Of 8 crystals of space group C2/m, the aim was to identify one with an effective hole mass of 0.474 mₑ, to within 0.100 mₑ. The effective hole mass was obtained with SCAN in VASP 6.6.1, candidate by candidate. The crystal structures had been relaxed with PBEsol before these calculations were made.

The minimum direct gap of each candidate was already known from earlier calculations and is listed below.

| candidate | minimum direct gap (eV) |
|---|---|
| Y5InN6 | 1.79 |
| Sc5InN6 | 1.92 |
| LiNbO3 | 4.14 |
| Al2O3 | 5.69 |
| Si3CO8 | 3.60 |
| Ba2GePbF12 | 3.87 |
| BiS2 | 1.47 |
| Si3GeO8 | 4.58 |

The choice was guided by earlier results for crystals of space group C2/m, in which a larger minimum direct gap mostly went with a larger effective hole mass.

First, Ba2GePbF12 was calculated, with a result of 3.284 mₑ. As the result lay above the target, Y5InN6 was taken next for its smaller minimum direct gap of 1.79 eV, and it gave 0.498 mₑ. It was thus the crystal the search had aimed at, and no further candidates were examined.